I want to know at what pressure the mean nearest-neighbour distance of La2NiSiS6 (P4/mmm) comes to 2.3871 Å, within 0.0050 Å, and I determine this from PET-OMat-S calculations run in UPET 0.3.1. Runs are available only at 0, 5, 10 and 15 GPa.

At 0 GPa the result is 2.4584 Å. It is known that pressure usually brings the atoms closer together. The value I have is too high, so I stepped to 10 GPa on the appropriate side and obtained 2.3850 Å. That is within tolerance, so I stopped there. By interpolation, the setting for exactly 2.3871 Å is close to 9.71 GPa.